The aim here is to find the biaxial strain in the (001) plane that gives FeNi6Pt (Fm-3m) a volume per atom of 11.584 Å³, within 0.020 Å³. I ran the calculations with PET-OMat-S in UPET. Runs can be done at -1.5, -0.75, 0, +0.75 and +1.5 % and at no other setting.

The first run, at +1.5 %, gave 11.758 Å³. The value so far is too high. Since stretching a crystal usually gives it more volume, I moved to 0 %, which gave 11.616 Å³. The value moved the right way, not far enough. At -0.75 %, further on, I got 11.536 Å³. No setting met the tolerance. The target of 11.584 Å³ lies between the results for -0.75 % and 0 %, which are neighbouring settings, but neither result is close enough. The closer of the two is 0 %, at 11.616 Å³. A straight line between the two results reaches the target at about -0.30 %.